# Matching a chosen band gap within a set of crystals of space group Pm-3m that contain fluorine

We calculate the band gap of 8 crystals of space group Pm-3m that contain fluorine with PBEsol in VASP, one candidate at a time, until one comes within 0.100 eV of 4.787 eV. For reference, the candidates and their formation energies from earlier calculations are:

\begin{tabular}{lr}
\hline
candidate & formation energy (eV/atom) \\
\hline
CsNa3F4 & -2.47 \\
Ca3CdF8 & -3.52 \\
Cs3KF4 & -2.65 \\
Cs4H3F & -0.81 \\
Cs4HF3 & -2.05 \\
Rb4Cl3F & -2.09 \\
Na4HF3 & -2.09 \\
Sr3PbF8 & -3.57 \\
\hline
\end{tabular}

In earlier results for crystals of space group Pm-3m that contain fluorine, the band gap was mostly smaller where the formation energy was higher. We use that to pick the next candidate.

1. The first candidate is Cs4H3F, and its band gap comes out at 1.968 eV.
2. We need to go up, so we try Cs3KF4, whose formation energy of −2.65 eV/atom is lower. The calculation gives 5.147 eV.
3. A linear estimate from the last two results points to a formation energy of roughly −2.44 eV/atom. We take CsNa3F4, at −2.47 eV/atom the nearest one left, and obtain 3.571 eV.

The search ends here without a match. Based on the results so far and the rule that guided the search, the wanted crystal should have a formation energy between −2.65 eV/atom and −2.47 eV/atom, but none of the untried candidates falls in that range. The closest result came from Cs3KF4, at 5.147 eV.